The aim was to find the share of Br replaced by Cl at which the lattice parameter c of BeBr2 (Ibam) reached 5.1932 Å, within 0.0200 Å. This was determined by calculations with r2SCAN+D3(BJ) in VASP 6.6.1. The runs were restricted to the following settings: 0, 25, 50, 75 and 100 %.

A first calculation at 0 % yielded 5.5265 Å. At the outermost setting, the first run had returned a value above the target. The search continued on the one remaining side with 25 %, which gave 5.4405 Å.

A linear estimate from the last two runs gave about 97 %, and the calculation was therefore made at 100 %, the nearest setting, yielding 5.2009 Å. This was within the tolerance, and the search ended.